For WSi2 (P6_222), the question was at which biaxial strain in the (11-20) plane its strain normal to the plane would equal 0.9 %, within 0.1 %. It was answered with PBEsol calculations run in SIESTA. Runs were possible only at -2, -1, +1 and +2 %.

The search began at -1 %, which gave 0.5 %.

At this point the result was too low. It is known that a crystal that is stretched in a plane usually gets thinner across it, so the search moved to -2 %. This gave 1.1 %.

No setting met the target. The target of 0.9 % lay between the results for the neighbouring settings -2 % and -1 %, but neither result was within the tolerance. The closest was -2 %, with 1.1 %. A straight line between the two results reaches the target at about -1.7 %.